The task was to find the biaxial strain in the (10-10) plane that brought the maximum zone-centre phonon frequency without LO shift of CaZn2P2 (P-3m1) to 321.7 cm⁻¹, within 2.0 cm⁻¹. Calculations were done with PBEsol in GPAW. Runs were possible only at -3, -1.5, 0, +1.5 and +3 %.

We started at 0 %, which gave 299.7 cm⁻¹.
As the value was too low and the direction unclear, we made a second run at -1.5 %. The result was 309.7 cm⁻¹.
From a straight line through the last two points, the target lay at about -3.3 %. The run at -3 %, the nearest setting, gave 320.6 cm⁻¹.
That result lay close enough to the target of 321.7 cm⁻¹, so no further runs were made.